The task is to find the biaxial strain in the (001) plane at which Sr2CuTeO6 (I4/m) has a volume per atom of 12.793 Å³, to within 0.010 Å³. The calculations use r2SCAN in VASP. Only the following settings are available for runs: 0, +0.8, +1.6 and +2.4 %.

We begin at 0 % and obtain 12.571 Å³.

Our current result is too low. We know that stretching a crystal usually gives it more volume, and this tells us to move to +1.6 %. There the value is 12.720 Å³.

A straight line through the last two runs reaches the target at about +2.38 %. The nearest available setting is +2.4 %, which gives 12.788 Å³.

The value falls within the tolerance, so no further runs are needed. In all, the search took three runs.